Crystals that contain hafnium selected by their minimum direct gap

Among 13 crystals that contain hafnium, we search for one whose minimum direct gap equals 6.311 eV to within 0.200 eV. Each candidate is calculated in turn with HSE06@PBE in GPAW 26.7.0. All calculations start from crystal structures that were first relaxed with PBE. The table below lists the mean atomic mass of each candidate, which is already known.

| candidate | structure | mean atomic mass (u) |
|---|---|---|
| HfPbSO2 | P4/mmm | 89.9 |
| Ba3Zr2HfO9 | P-3m1 | 61.1 |
| HfCd2SiN4 | Pc | 60.9 |
| RbHf2AlS5O | Amm2 | 64.6 |
| Hf3Ge3N8 | Imm2 | 61.8 |
| HfSi5N8 | Pm | 30.8 |
| ZrHfSe4 | P4/nbm | 97.6 |
| Zr2HfGeO8 | P-4m2 | 46.8 |
| HfSiO4 | I4_1/a | 45.1 |
| ZrHfO4 | R-3m | 55.6 |
| ZrHfO4 | Pban | 55.6 |
| Hf2S3O | P2_1 | 78.2 |
| Hf2SiGeO8 | R3m | 48.8 |

The choice of candidates is guided by earlier results for crystals that contain hafnium, in which a higher mean atomic mass usually came with a smaller minimum direct gap.

1. The first candidate is ZrHfO4 (R-3m), and its minimum direct gap comes out as 5.541 eV.
2. Since the value is too low, we move to a crystal with a lower mean atomic mass, namely Hf2SiGeO8 at 48.8 u. Its result is 6.139 eV.

The search thus ends with this crystal, which matches the target of 6.311 eV within the tolerance. In total it took two runs.